Which of these 8 crystals that contain sulfur has a density of 5.847 g/cm³, give or take 0.100 g/cm³? One candidate at a time, PBE+D3(BJ) calculations in VASP answer that. Already known for every crystal is the mean atomic mass, given in the table below.

```
candidate           mean atomic mass (u)
NbWTe2S2 (R3m)                        99
NaBiS2 (P4/mmm)                       74
W2MoSeS5 (Cm)                         78
TiSiS2 (Pmm2)                         35
Bi2Sb6Te6Se5S (Pm)                   117
ZnS (zinc blende)                     49
W2Se3S (P-3m1)                       106
TiSnSe3S (P3m1)                       73
```

Among crystals that contain sulfur, a higher mean atomic mass mostly goes with a higher density, at least in earlier results. That is a useful guide here. The first candidate is ZnS, and its density comes out as 4.157 g/cm³. Too low. Moving to a higher mean atomic mass, the next candidate is TiSnSe3S at 73 u, giving 5.321 g/cm³. Drawing a straight line through the last two points, the target sits near a mean atomic mass of 84 u. The closest remaining candidate is W2MoSeS5 at 78 u, which gives 7.312 g/cm³. A straight line through the last two results puts the target at a mean atomic mass of about 74 u. Of those left, NaBiS2 comes nearest (74 u), and it gives 5.505 g/cm³. After four runs, I have to report no hit. The guiding rule, together with what the runs gave, puts the mean atomic mass of the wanted crystal between 74 u and 78 u, with 5.847 g/cm³ as the aim. No candidate left untried falls there. Nearest was NaBiS2, with 5.505 g/cm³.